Task: find the thickness of a hydrogen-capped film with (110) faces at which Si (diamond) has a band gap of 0.83 eV (tolerance 0.03 eV). Method: PBEsol, in GPAW. Restriction: the setting is limited to 5.8, 7.7, 9.6 and 11.5 Å.

First result, at 5.8 Å, is 1.39 eV. Since the first run already sat at an end of the range and came out too high, every remaining candidate lies on one side of it. Next: 7.7 Å. Result: 1.10 eV.

The last step went the right way but not far enough, so 9.6 Å, further on, is next. It gives 0.94 eV. Not yet at the target, though moving toward it. Run at 11.5 Å: 0.85 eV. This is close enough to the target, and the search ends here after four runs.